### Which share of C replaced by P gives TaC (rock salt) the density of states near the Fermi level we want?

At which share of C replaced by P does the density of states near the Fermi level of TaC (rock salt) reach 0.43 states/eV per atom, to within 0.01 states/eV per atom? Calculations with PBE+rVV10L in VASP can answer that. Before these calculations, the crystal structures had been relaxed with LDA. Not every setting is open to calculation. Runs can be carried out at 25, 50, 75 and 100 % only.

To begin with, a calculation at 100 % yields 0.62 states/eV per atom. With the first run at a limit of the range and its value too high, the remaining candidates all lie on one side. Trying 75 % next gives 0.54 states/eV per atom. A linear estimate puts the target at about 41 %. With 50 % as the closest available setting, the calculation returns 0.45 states/eV per atom. Heading the right way but not yet there, the next calculation goes on to 25 %. It returns 0.38 states/eV per atom. No available setting hits the target. Between the neighbouring settings 25 % and 50 %, the results bracket 0.43 states/eV per atom without either being close enough. Of the pair, 50 % comes nearest, at 0.45 states/eV per atom. Drawing a straight line between the two results suggests the target would be met at about 43 %.